## Sb2Te3 (R-3m): setting the lattice parameter c by pressure

The question is which pressure brings the lattice parameter c of Sb2Te3 (R-3m) to 29.31 Å, within 0.04 Å. Calculations with PBE+D3(BJ) in VASP answer it. The set of possible settings is limited to 0, 1, 2 and 4 GPa.

Run one is at 0 GPa. It gives 29.82 Å. The value so far is too high. It is known that pressure usually shortens the lattice parameters. This points to 1 GPa. The run there gave 29.54 Å. A straight line through the last two results points to roughly 1.8 GPa. The next run uses 2 GPa, the nearest setting. It yields 29.33 Å. The value falls inside the tolerance. The search took three runs in all.

The runs are collected below. They are listed in the order they were carried out.

| pressure (GPa) | c (Å) |
|---|---|
| 0 | 29.82 |
| 1 | 29.54 |
| 2 | 29.33 |